For MgGaAgPt (F-43m), the pressure is sought at which the volume per atom comes to 15.521 Å³ (within 0.080 Å³). Calculations with TPSS in VASP were used for this. Only a fixed set of settings can be used for the runs, namely 0, 2, 4 and 8 GPa.

Starting at 4 GPa, the result is 15.750 Å³. The value so far is too high. Since pressure lowers the volume per atom, the next run uses 8 GPa, which gives 15.328 Å³. Between the adjacent settings 4 GPa and 8 GPa, the result passes through the target of 15.521 Å³, but both values miss it by more than the tolerance. The best available setting is therefore 8 GPa, with 15.328 Å³. A linear estimate puts the crossing at about 6.2 GPa.